The task is to pick, from 14 crystals that contain aluminium, a crystal with a minimum direct gap of 0.8 eV within 0.1 eV. We calculate the minimum direct gap with PBE in CP2K 2026.2, one candidate at a time.

For each candidate the formation energy is already known from earlier calculations. These values are collected below.

```
candidate	formation energy (eV/atom)
LaScAl2O6 (P-3m1)	-3.047
LaLuAl2O6 (Pm)	-2.995
Al4SbAsP2 (R3m)	-0.445
AlGaBN3 (P3m1)	-0.727
AlGa2InSe6 (Cm)	-0.555
LuYAl2O6 (R3)	-3.252
Y2ScAlN4 (R-3m)	-1.558
Li2AlInS4 (I-4)	-1.143
SrAlGeH (P3m1)	-0.504
ZrZnAl2N4 (Pm)	-1.092
YAlO3 (R32)	-3.075
LaY2AlO6 (P3m1)	-3.042
AlGa4AsN6 (P3m1)	-0.349
LuAl2BiO6 (R32)	-2.548
```

For crystals that contain aluminium, a higher formation energy mostly goes with a smaller minimum direct gap, as earlier results show. We use this to choose among the candidates.

1. The first candidate is LuYAl2O6, and its minimum direct gap comes out as 5.3 eV.
2. The value lies above the target, so the next candidate should have a higher formation energy. We choose AlGa4AsN6 (-0.349 eV/atom) and obtain 0.8 eV.

It matches the target of 0.8 eV, and the search stops with this crystal.